## A target band gap among crystals of space group Pc

The search asks which of 14 crystals of space group Pc has a band gap of 3.759 eV, within 0.200 eV. The band gap is calculated with r2SCAN in the unnamed plane-wave code, one candidate at a time. Values of the formation energy for all candidates, taken from earlier calculations, appear in the following table.

| candidate | formation energy (eV/atom) |
|---|---|
| TaNbP2 | −1.07 |
| ZrSnO4 | −2.77 |
| TaNbN2 | −1.30 |
| La2ZnAg2Sn | −0.46 |
| YIn3O6 | −2.31 |
| TaAsP4O10 | −1.77 |
| Si3Ge3Sn2 | 0.12 |
| WMoO4 | −2.12 |
| Y3InO6 | −3.31 |
| SnSiO4 | −2.21 |
| ZrWO4 | −2.70 |
| AlGaSiO5 | −2.81 |
| ZrVO4 | −3.15 |
| La2ZnPd2Sn | −0.78 |

In earlier results for crystals of space group Pc, a smaller band gap mostly appears together with a higher formation energy, and the search used this relation to decide which candidates to calculate.

Calculating La2ZnPd2Sn first yields a band gap of 0.000 eV. The result is too low. A crystal with a lower formation energy is chosen next, namely AlGaSiO5, with −2.81 eV/atom, and the calculation gives 4.750 eV. From a straight line through the previous two points, the target should correspond to a formation energy of about −2.39 eV/atom. The candidate nearest to this is YIn3O6, with −2.31 eV/atom, which gives 2.451 eV. A linear estimate from the last two results suggests a formation energy of about −2.59 eV/atom. Among the crystals not yet calculated, ZrWO4 is the closest, at −2.70 eV/atom, and its result is 0.000 eV. Contrary to the rule of thumb, ZrWO4 took the value further from the target. The formation energy evidently does not decide the outcome by itself, and the search goes on. To bring the value up, the search turns to ZrSnO4, which has a lower formation energy of −2.77 eV/atom. Its result is 3.752 eV. This crystal is the one that was looked for, and the search stopped here.